I was looking for one among 12 crystals of four elements with a maximum zone-centre phonon frequency without LO shift of 561.48 cm⁻¹, to within 20.00 cm⁻¹. Each candidate was calculated in turn in UPET 0.3.1 using PET-OMat-S.

Earlier calculations had given the volume per atom for every candidate, listed below.

| candidate | structure | volume per atom (Å³) |
|---|---|---|
| InCuAuBi | P3m1 | 22.60 |
| Cd5TeSe3S | Imm2 | 30.32 |
| AlFeBi2O6 | R-3 | 11.97 |
| ScAlBi2O6 | R3 | 12.71 |
| Li2NbBiSe6 | P4/m | 26.52 |
| NaTiNCl | R3m | 15.25 |
| Ta2AlCo8Ir | Cm | 12.25 |
| Hf2TaGeO8 | Pmm2 | 11.18 |
| MgZn4Te2Se3 | R3m | 26.71 |
| Hf2CrWN2 | P4mm | 12.63 |
| ZrTiNiSi3 | Amm2 | 15.15 |
| NaTiBrN | R3m | 16.62 |

Among crystals of four elements, earlier results showed volume per atom and maximum zone-centre phonon frequency without LO shift mostly moving in opposite directions: a larger volume per atom usually meant a lower maximum zone-centre phonon frequency without LO shift. This guided the choice. My first pick was InCuAuBi, with a result of 185.64 cm⁻¹. That was too low, so I took a crystal with a smaller volume per atom next: Hf2TaGeO8, with a volume per atom of 11.18 Å³. It gave 688.83 cm⁻¹. From a linear estimate based on the last two results, the target corresponded to a volume per atom of roughly 14.07 Å³. The closest remaining candidate was ZrTiNiSi3, at 15.15 Å³, which gave 394.63 cm⁻¹. The last two points, on a straight line, pointed to a volume per atom of about 12.90 Å³. Among the remaining crystals, ScAlBi2O6 with 12.71 Å³ was closest. It gave 671.34 cm⁻¹. After four runs, I stopped the search with nothing found. The target was 561.48 cm⁻¹. The results and the search rule put the wanted volume per atom between 12.71 Å³ and 15.15 Å³, and no candidate left untried had a volume per atom there. The nearest we got was ScAlBi2O6, with 671.34 cm⁻¹.